At which pressure does the volume per atom of Si3GeO8 (Immm) reach 8.302 Å³, within 0.010 Å³? Calculations with MACE-MPA-0 in MACE 0.3.16 answer this. The choice is limited to 0, 2, 4, 6 and 8 GPa, since runs are possible only there.

At 4 GPa, the first run gives 8.363 Å³. So far the result is too high, and pressure lowers the volume per atom. The search therefore continues with 8 GPa, giving 8.245 Å³.

A straight line through the last two runs reaches the target at about 6.1 GPa. The nearest available setting, 6 GPa, gives 8.303 Å³. That lies close enough to the target of 8.302 Å³, and the search stops here.